The aim is a strain normal to the plane of 1.150 % for ZnCd2Te2Se (P3m1), within 0.200 %, and the setting to vary is the biaxial strain in the (10-10) plane. Each run is a PET-OMAD-S calculation in UPET. For this question I work with the settings -1.6, -0.8, +0.8 and +1.6 % only, because those are the ones at which a run can be done.

At -1.6 % I obtain 1.659 %.

The current result is too high. I use the fact that a crystal that is stretched in a plane usually gets thinner across it, so +0.8 % is the natural next step. It gives -0.800 %.

A straight line through the last two runs reaches the target at about -1.10 %. The nearest setting available is -0.8 %, which gives 0.822 %.

The search stops here without success. The results for -1.6 % and -0.8 % enclose 1.150 %, but both fall outside the tolerance. Of the two, -0.8 % comes closest with 0.822 %. A linear estimate between them gives about -1.11 %.